### Search for a target ionisation energy among films that contain germanium

Among 9 films that contain germanium, a crystal is sought whose ionisation energy equals 4.23 eV, within 0.03 eV. Each candidate is calculated in turn with PBE in SIESTA 5.4.2. Each candidate's band gap, from earlier calculations, appears in the table below.

| candidate | crystal structure | film | band gap (eV) |
|---|---|---|---|
| Li2CdSiGe2(11-20) | R3m | 4.3 Å | 0.484 |
| Si2Ge3Sn(010) | Imm2 | 18.4 Å, H-capped | 0.491 |
| SiGe2(001) | Cmcm | 16.4 Å, H-capped | 0.351 |
| SiGe(110) | zinc blende | 11.9 Å, H-capped | 1.102 |
| Ge4Sn(100) | C2/m | 12.1 Å, H-capped | 0.443 |
| Ge2Sn(11-20) | P-3m1 | 4.3 Å, H-capped | 1.639 |
| SiGe5(010) | Imm2 | 6.0 Å, H-capped | 1.356 |
| Ge4SnTe4S(11-20) | R3m | 6.3 Å | 0.733 |
| Ge3C(11-20) | R3m | 3.7 Å | 0.444 |

Among films that contain germanium, a larger band gap has mostly gone with a higher ionisation energy in earlier results. The choice of candidate follows this. Calculation begins with Ge4SnTe4S(11-20), which gives 4.87 eV. The value is above the target. Moving to a smaller band gap, the search turns to Ge4Sn(100) (0.443 eV), which gives 4.40 eV. A smaller band gap is needed after this high result, and SiGe2(001), at 0.351 eV, is calculated next, giving 4.22 eV. The result matches the target of 4.23 eV within the tolerance, so this is the crystal that was looked for.